This search covers 10 crystals of space group P4/mmm. The target is a formation energy of -2.2125 eV/atom, within 0.0700 eV/atom, calculated with PBEsol in CP2K for one candidate at a time. The table below lists the mean nearest-neighbour distance for each candidate, taken from earlier calculations.

| candidate | mean nearest-neighbour distance (Å) |
|---|---|
| GePbTeSe | 3.0253 |
| MnPt | 2.6907 |
| NbAl | 2.8218 |
| SrCaGe2O6 | 2.0644 |
| NbWMo2 | 2.7514 |
| BaSrAl8 | 2.8269 |
| TaSnPb2O6 | 2.1820 |
| TiAlCu2 | 2.5760 |
| AuSn | 3.0509 |
| Al2SbAs | 2.7750 |

Within crystals of space group P4/mmm, earlier data show that crystals with a larger mean nearest-neighbour distance mostly also have a higher formation energy. This is used to direct the search. The first candidate is NbWMo2, whose formation energy comes out as -0.0929 eV/atom. The result exceeds the target, so the search turns to a smaller mean nearest-neighbour distance. With TaSnPb2O6, whose mean nearest-neighbour distance is 2.1820 Å, the value is -1.7908 eV/atom. The value lies above the target. The next candidate has a smaller mean nearest-neighbour distance: SrCaGe2O6, at 2.0644 Å, which gives -2.2325 eV/atom. This crystal fulfils the requirement. No further candidates are examined.